Using r2SCAN in VASP, I searched for the biaxial strain in the (010) plane at which HfTa2V2C5 (Immm) has a strain normal to the plane of 0.3 %, with a tolerance of 0.1 %. Only a fixed set of settings was available for the calculations, namely -1.6, -0.8, +0.8 and +1.6 %, so the answer has to be one of these.

The first run, at -1.6 %, gives 0.6 %. It is known that a crystal that is stretched in a plane usually gets thinner across it. As the result up to this point was too high, this pointed towards +0.8 %, which gave -0.3 %. A linear estimate from the last two runs puts the target at roughly -0.80 %, so the next run was at -0.8 %, the closest setting available. It gives 0.3 %. This is close enough to 0.3 % to meet the tolerance, and so the search ended.